Search among crystals of space group R3m for a target effective electron mass

Target: an effective electron mass of 0.302 mₑ, within 0.010 mₑ. Candidates: 12 crystals of space group R3m. Each is calculated with r2SCAN in VASP 6.6.1, one at a time. The table below lists the band gap of each candidate from earlier calculations.

| candidate | band gap (eV) |
|---|---|
| Al3GaInP5 | 1.5 |
| SrAsH | 1.0 |
| Al2Ga2InP5 | 1.6 |
| Al4P3N | 0.9 |
| RbGeI3 | 1.0 |
| MgZn4Hg3S8 | 1.3 |
| SrPH | 1.1 |
| AlTlAsP | 0.5 |
| MgGaInO4 | 2.7 |
| Zn6CdTe4Se3 | 0.6 |
| CsClO3 | 5.9 |
| SrSbH | 0.6 |

In earlier results for crystals of space group R3m, band gap and effective electron mass mostly rise together. We pick candidates with this in mind.

A first calculation on AlTlAsP gives 0.047 mₑ.

The value is below the target, so we pick a larger band gap. Al3GaInP5 has 1.5 eV and gives 0.357 mₑ.

Linear estimate: a band gap of about 1.3 eV. Nearest candidate left: MgZn4Hg3S8, with 1.3 eV. Result: 0.141 mₑ.

The search ends without a match. Based on the results so far and the search rule, the wanted crystal should have a band gap between 1.3 eV and 1.5 eV. No untried candidate falls in that range. The closest result was for Al3GaInP5, at 0.357 mₑ.